MgSiO3 (Cmcm): finding the right strain along [100] under uniaxial stress for a target band gap

Task: tune the strain along [100] under uniaxial stress until MgSiO3 (Cmcm) has a band gap of 4.888 eV, within 0.050 eV. All runs are WC in Quantum ESPRESSO. The structures used here were relaxed with HSE06 first. The available settings are limited to -1.2, 0, +1.2 and +2.4 %, and the answer must be sought among these.

At 0 % the first run comes out at 5.126 eV.
Above target. A second run at −1.2 % should show the direction. It gives 5.203 eV.
Wrong direction. We switched to +1.2 % on the other side and got 4.978 eV.
Going by a linear estimate, about +2.2 %. The nearest setting is +2.4 %, giving 4.748 eV.
Neither +1.2 % nor +2.4 % gets within the tolerance of the target, although 4.888 eV lies between their results and the two settings are neighbours. The nearer one is +1.2 %, with 4.978 eV. A straight line through both results crosses 4.888 eV at about +1.7 %.